A target band gap among crystals of three elements

Which of 13 crystals of three elements reaches a band gap of 2.749 eV, within 0.100 eV? We answer this with PBEsol in GPAW 26.7.0, calculating one candidate at a time. The crystal structures come from an earlier relaxation with r2SCAN.

Below, we list the mean atomic mass that is already known for each candidate.

| candidate | structure | mean atomic mass (u) |
|---|---|---|
| Sc3InO6 | Pc | 34.57 |
| ZnCdTe2 | P3m1 | 108.25 |
| GaInAs2 | P3m1 | 83.60 |
| Cd2Sn3O8 | C2/m | 54.53 |
| GaAlAs2 | Cm | 61.64 |
| LuGa3Te4 | I422 | 111.82 |
| Cs3PdF5 | P4/mbm | 66.68 |
| PdSeS | P2_13 | 72.48 |
| Bi2SeO2 | I4/mmm | 105.79 |
| Si2GePb5 | Cm | 145.60 |
| ZrTiO4 | P2_12_12 | 33.85 |
| Nb2AlC | P6_3/mmc | 56.20 |
| In2PTe | R-3m | 97.05 |

Earlier results for crystals of three elements show that those with a higher mean atomic mass mostly have a smaller band gap. This guides the choice among the candidates.

The search begins with In2PTe, which gives 0.000 eV.

Too low, so we choose ZrTiO4, whose mean atomic mass is lower at 33.85 u. Its result is 2.735 eV.

The result falls within the tolerance of the target, so this crystal is the one sought, found after two runs.